We want the biaxial strain in the (0001) plane at which Y2Ge2Te5 (P-3m1) has a band gap of 1.057 eV, within 0.002 eV. To find it, runs are made with r2SCAN+rVV10 in VASP. All structures had first been relaxed with rVV10, and the calculations were then done on them. A run may be requested at -1.5, -0.75, 0, +0.75 and +1.5 %, but not at any other setting.

The search starts at 0 %. The result there is 1.029 eV. The value is too low. A single run cannot tell us in which direction to move, so we try +0.75 % next, which gives 1.002 eV.

Drawing a straight line through the last two results, we expect the target at about -0.78 %. The nearest setting we can use is -0.75 %. It gives 1.050 eV. We are closer but not yet there. A run further on, at -1.5 %, yields 1.056 eV. Since this is close enough to 1.057 eV, the search ends at this point.